Target: a minimum direct gap of 1.674 eV for GaN (wurtzite), within 0.020 eV. The biaxial strain in the (11-20) plane is varied in LDA runs with Elk 10.4.9. Relaxation of the structures was done earlier with PBEsol, not with the method used here. Settings are limited to 0, +0.8, +1.6 and +2.4 %.

At 0 %, the first run gives 1.943 eV. Because the first run already sits at the end of the available range and its result is too high, the search continues on the one remaining side with +0.8 %, which yields 1.805 eV. Drawing a straight line through the last two results puts the target near +1.56 %. The closest available setting is +1.6 %, which gives 1.663 eV. That is close enough to the target of 1.674 eV, and the search stops after three runs.